Question: which of the 17 single layers has a minimum direct gap of 1.2 eV, within 0.1 eV? I calculate the minimum direct gap with r2SCAN+D3(BJ) in the unnamed code, one candidate at a time. Table of mean nearest-neighbour distance for the candidates, taken from earlier calculations:

| candidate | mean nearest-neighbour distance (Å) |
|---|---|
| SiS | 2.150 |
| ThTe2I2 | 2.999 |
| GaTeCl | 2.325 |
| MoSeS | 2.440 |
| Ga4In2SeS5 | 2.390 |
| GaInS2 | 2.430 |
| ZrHf2Se4S2 | 2.600 |
| In2SeS | 2.583 |
| SiS2 | 2.303 |
| CaCl2O4 | 1.697 |
| MgMn2O8 | 1.627 |
| W2TeS3 | 2.454 |
| Bi2Sb2Te5Se | 3.023 |
| Bi4SeS5 | 2.603 |
| Zr2HfSe6 | 2.676 |
| AlIn3Se4 | 2.534 |
| Sn4Se5S3 | 2.633 |

I go by a trend from earlier results for single layers: the ones with a larger mean nearest-neighbour distance mostly have a smaller minimum direct gap.

I begin with ZrHf2Se4S2 and get 1.8 eV.

The result is too high. Next is Bi2Sb2Te5Se, with a mean nearest-neighbour distance of 3.023 Å, which is larger. It gives 1.2 eV.

This is the crystal I was looking for, and the search ends after two runs.